## Adjusting share of Sr replaced by Mg to reach a set volume per atom in SrO (rock salt)

The aim was to find the share of Sr replaced by Mg at which the volume per atom of SrO (rock salt) reached 15.553 Å³, within 0.400 Å³. Calculations with PBEsol in GPAW were used to answer this. The set of settings at which runs could be made was restricted to 0, 25, 50, 75 and 100 %.

At 50 %, the first run gave 13.866 Å³.

As the value fell short of the target and one run could not show the direction, a second run was made at 25 %. It returned 15.494 Å³. This met the tolerance, and no further runs were needed. In total, two runs were made.